### Finding the strain along [010] under uniaxial stress that gives HfO2 (Pnma) a chosen minimum direct gap

Calculations with vdW-DF-cx in VASP seek the strain along [010] under uniaxial stress at which the minimum direct gap of HfO2 (Pnma) equals 3.02 eV, within 0.02 eV. Structure relaxation was done earlier, with r2SCAN. The possible settings are -3, -2, -1 and 0 %. Values between them were not calculated.

The first run, at 0 %, gives 3.37 eV.

A result that is too high at an extreme setting leaves settings on one side only. The search therefore continued with −1 %. This run gave 3.25 eV.

A straight line through the last two runs reaches the target at about −2.9 %. The nearest available setting is −3 %. It gives 3.01 eV.

The result lies within the tolerance. No further runs were needed.